The question is which pressure brings the mean nearest-neighbour distance of ZrTi6N7 (R-3m) to 2.070 Å, within 0.002 Å. It is answered with PET-OMAD-S in UPET. The data set covers 0, 5, 10 and 20 GPa and no other settings.

At 10 GPa, the first run gives 2.092 Å.
The value so far is too high. Since pressure usually brings the atoms closer together, the next run uses 20 GPa. It gives 2.070 Å.
The target is met within the tolerance. The search ends after two runs.